### Finding the biaxial strain in the (001) plane at which AlGaPN (Pmm2) reaches a chosen mean nearest-neighbour distance

Using GPAW 26.7.0 with PBE, several runs were made to find the biaxial strain in the (001) plane at which AlGaPN (Pmm2) has a mean nearest-neighbour distance of 2.0872 Å, allowing a difference of 0.0010 Å. Calculations can only be carried out at the following settings: -2, -1, 0, +1 and +2 %.

The first run, at +1 %, gives 2.1012 Å. At this stage the value is too high. Since stretching a crystal usually moves its atoms apart, the search moved to 0 %, and the calculation there gave 2.0939 Å.

A linear estimate from the last two runs gives about -0.9 %. The next run is therefore made at -1 %, the nearest available setting, and gives 2.0868 Å. This meets the target of 2.0872 Å within the tolerance, and the search ends.